## Finding the pressure that gives RbPbBr3 (cubic perovskite) its wanted minimum direct gap

For RbPbBr3 (cubic perovskite), we search for the pressure that brings the minimum direct gap to 1.4 eV, within 0.1 eV. Each run uses PBE in Quantum ESPRESSO. The available runs use 0, 2, 4 and 6 GPa, and nothing lies in between.

A first run at 0 GPa returns 1.8 eV. The search starts at the end of the available range, but the value there is too high. As a result, every remaining candidate lies on one side, and 2 GPa comes next. It yields 1.4 eV. This lies within the tolerance, so the search stops after two runs.